The aim was to identify the biaxial strain in the (001) plane at which TiSnPb2O6 (P2_1/c) has a density of 8.70 g/cm³, within 0.02 g/cm³. To this end, PET-OMAD-S calculations were carried out with UPET. The available settings are restricted to -1.5, 0, +1.5 and +3 %.

At 0 %, a value of 8.84 g/cm³ was obtained. The value obtained so far was too high. Since stretching a crystal usually lowers its density, the search moved to +1.5 %, which gave 8.69 g/cm³.

The target of 8.70 g/cm³ is thus met within the tolerance, and the search was concluded after two runs. Interpolation between the runs places a value of exactly 8.70 g/cm³ at about +1.40 %.